At which strain along [0001] under uniaxial stress does the band gap of TeSeO6 (R-3) reach 0.930 eV, within 0.010 eV? Calculations with PBEsol in VASP 6.6.1 answer this. Each candidate setting must come from this list: -1.2, 0, +1.2 and +2.4 %.

Starting at 0 %, we get 1.009 eV. We are above the target but cannot yet tell which way to move, so the next run uses +2.4 % and returns 0.838 eV. Fitting a straight line to the last two runs, we expect the target at about +1.1 %. The run at +1.2 %, the nearest setting, returns 0.928 eV. The value falls inside the tolerance around the target, which ends the search after three runs.

The table below lists every run described above, in the order we carried them out.

| strain (%) | band gap (eV) |
|---|---|
| 0 | 1.009 |
| 2.4 | 0.838 |
| 1.2 | 0.928 |